**Locating the biaxial strain in the (001) plane that gives Si3GeSn2 (Imm2) a chosen density**

This brief seeks the biaxial strain in the (001) plane that brings the density of Si3GeSn2 (Imm2) to 4.410 g/cm³ within 0.008 g/cm³, using MACE-MPA-0 in MACE 0.3.16. Calculations are restricted to -2, -1, 0, +1 and +2 %, with no values in between.

The first run, at 0 %, gives 4.327 g/cm³. Because stretching a crystal usually lowers its density, a value that is too low points towards -2 %. That setting yields 4.405 g/cm³. That meets the target of 4.410 g/cm³ within the tolerance, and the search stops after two runs.